We search among 11 films with (100) faces for one with an electron affinity of 3.6 eV. A difference of 0.1 eV is allowed. Each candidate is calculated in turn with PBEsol in GPAW 26.7.0. Below is the band gap of each candidate, as found in earlier calculations.

```
candidate	crystal structure	film	band gap (eV)
Ag2Se(100)	Cmcm	6.9 Å	1.112
Zn6Te5Se(100)	C2	12.7 Å	1.577
SrHBr(100)	P4/nmm	8.4 Å	3.704
LiBeAs(100)	P4/nmm	3.7 Å	1.415
MgCdF4(100)	Cmmm	10.4 Å	3.173
BaSeS3(100)	P2_1/m	5.4 Å	1.478
SiGeSn2O8(100)	Cmm2	9.6 Å	0.939
Cu2GeSe2S(100)	Cmc2_1	17.3 Å	0.316
BaSrHfTiO6(100)	I-4	8.5 Å	2.848
MgSiO3(100)	Pnma	9.9 Å	3.500
Si2GeC(100)	Pmn2_1	8.1 Å	0.217
```

Earlier results hold a useful hint for films with (100) faces. Those with a larger band gap tend to have a smaller electron affinity. So the band gap guides the search.

The search begins with Ag2Se(100), which gives 4.1 eV.

The result is too high. A crystal with a larger band gap should help. We choose Zn6Te5Se(100), at 1.577 eV, and get 3.6 eV.

With this crystal the search is complete.